Finding the biaxial strain in the (0001) plane at which GeC (R-3m) reaches a target density

At what biaxial strain in the (0001) plane does GeC (R-3m) reach a density of 5.918 g/cm³, within 0.030 g/cm³? Calculations with PBEsol in Quantum ESPRESSO 7.5 can answer that, as follows. Of all the settings one might want, only -2.4, -1.2, 0, +1.2 and +2.4 % can actually be computed.

I started at 0 %, which gives 5.734 g/cm³. Here it helps to recall that stretching a crystal usually lowers its density. The value is currently too low, so the next run uses -2.4 % and gives 5.993 g/cm³. Drawing a straight line through the last two points puts the target near -1.7 %. I used -1.2 %, the closest available setting, and got 5.862 g/cm³. The search ends without a match. Settings -2.4 % and -1.2 % are neighbours, and their results bracket 5.918 g/cm³, yet both fall outside the tolerance. Of the two, -1.2 % comes closest at 5.862 g/cm³. Interpolating linearly between them puts the target at roughly -1.7 %.

To keep track, this table collects each run mentioned above in chronological order.

```
strain (%)  density (g/cm³)
0                     5.734
-2.4                  5.993
-1.2                  5.862
```